Here we search 8 crystals of four elements for an onset of strong absorption of 2.640 eV, allowing 0.070 eV either way. Every calculation is an mTASK run in VASP, made for one candidate before moving on. The crystal structures had been relaxed beforehand with r2SCAN. We begin with the band gap of each candidate, known from previous calculations and set out below.

| candidate | structure | band gap (eV) |
|---|---|---|
| Ga2TeSeS | Cc | 3.07 |
| CaMg2SbN | P4/mmm | 1.25 |
| CaMg2PN | P4/mmm | 1.72 |
| CaMg2AsN | P4/mmm | 1.44 |
| SrCaZr2O6 | P4/mmm | 4.90 |
| Sc2In2P3F3 | C2 | 1.40 |
| CaMg2BiN | P4/mmm | 0.87 |
| Sc2In2Sb3F3 | C2 | 0.21 |

In earlier results for crystals of four elements, those with a larger band gap have mostly had a higher onset of strong absorption, so we choose candidates with this in mind.

For the first candidate, Ga2TeSeS, we obtain an onset of strong absorption of 3.720 eV. Since the value is too high, we choose CaMg2PN, with a smaller band gap of 1.72 eV, and obtain 2.843 eV. Drawing a straight line through the two most recent results, we expect the target near a band gap of 1.41 eV. The closest remaining candidate is Sc2In2P3F3, at 1.40 eV, which yields 2.523 eV. The straight line through the last pair of results reaches the target at a band gap of about 1.52 eV. We therefore take CaMg2AsN, whose band gap is 1.44 eV, and find 2.666 eV. So this is the crystal we were seeking, and no further candidates need be examined.